**Density among crystals of space group P4/nmm**

Which of these 10 crystals of space group P4/nmm reaches a density of 5.1 g/cm³? A miss of up to 0.2 g/cm³ is allowed. We compute the density of one candidate after another, using MACE-MPA-0 in MACE 0.3.16.

The known values of mean atomic mass for the candidates are as follows.

```
candidate  mean atomic mass (u)
Bi4TeSO4                  106.0
NaFeAs                     51.3
NaGaSi                     40.3
CsLiCl2                    52.7
EuAgPdAs2                 103.2
LiAuSb                    108.6
LaZn2InAs                  91.9
DyTiSi                     79.5
LaMgBiSb                  123.5
CrMoN                      54.0
```

Among crystals of space group P4/nmm, a higher mean atomic mass mostly goes with a higher density. We use this to choose the next candidate. The first candidate is LaZn2InAs. Its density comes out at 6.8 g/cm³. The result is above the target. We move to DyTiSi, with a lower mean atomic mass of 79.5 u. Its result is 6.6 g/cm³. That is too high. So we pick a crystal with a lower mean atomic mass: CrMoN, whose mean atomic mass is 54.0 u. It gives 8.3 g/cm³. CrMoN does not follow the rule of thumb. Its result is further from the target. Other things besides the mean atomic mass matter, so we press on. A lower mean atomic mass should bring the value down. So we try NaGaSi, at 40.3 u. The result is 3.2 g/cm³. The last two results, joined by a straight line, point to a mean atomic mass of roughly 45.4 u. Next: NaFeAs (51.3 u), result 5.1 g/cm³. The search ends here. This crystal is the one.